We looked for a crystal with a minimum direct gap of 1.05 eV, give or take 0.07 eV, among 15 crystals that contain selenium. Candidates were calculated one by one with PBEsol in FLEUR MaX-R8.1. The structures used here come from an earlier relaxation with PBE. The mean atomic mass is already known for every candidate and is listed below.

| candidate | structure | mean atomic mass (u) |
|---|---|---|
| MgZn3Se2S2 | P3m1 | 55 |
| Zn3CdSe2S2 | P3m1 | 66 |
| MgCd2Se3 | I-4m2 | 81 |
| Pb5Te3SeS | I4mm | 153 |
| GeSe | R3m | 76 |
| Zn2BeSeS2 | P3m1 | 47 |
| BeCd2HgSe4 | Pm | 94 |
| Pb3SeS2 | I4/mmm | 127 |
| ZnCd2SeS2 | Imm2 | 72 |
| MgZrSeC | P3m1 | 52 |
| MgHgTeSe | Pmm2 | 108 |
| Mg2Zn2SeS3 | Amm2 | 44 |
| MgPbSeS | R3m | 86 |
| ZnBeSe2 | P3m1 | 58 |
| ZnPbTeSe | P3m1 | 120 |

Earlier results for crystals that contain selenium show that those with a higher mean atomic mass mostly have a smaller minimum direct gap. This helps decide which candidate to try next.

A first calculation for Pb5Te3SeS gives a minimum direct gap of 0.49 eV. Since that is too low, we pick Pb3SeS2, whose mean atomic mass is lower at 127 u. Its result is 0.34 eV. Against the rule of thumb, Pb3SeS2 moved the result away from the target. The mean atomic mass clearly isn't the whole story, so the search goes on. Since that is too low, we pick BeCd2HgSe4, whose mean atomic mass is lower at 94 u. Its result is 0.36 eV. That is too low, so next comes a crystal with a lower mean atomic mass: MgZn3Se2S2, at 55 u. It gives 1.48 eV. From the last two results, a straight line suggests a mean atomic mass of roughly 70 u. We try ZnCd2SeS2 (72 u), the nearest remaining, and get 0.77 eV. Drawing a straight line through the last two points, the target should sit near a mean atomic mass of 65 u. Zn3CdSe2S2 is nearest among those left, with 66 u, and comes out at 1.07 eV. This is the crystal the search was after, found after six runs.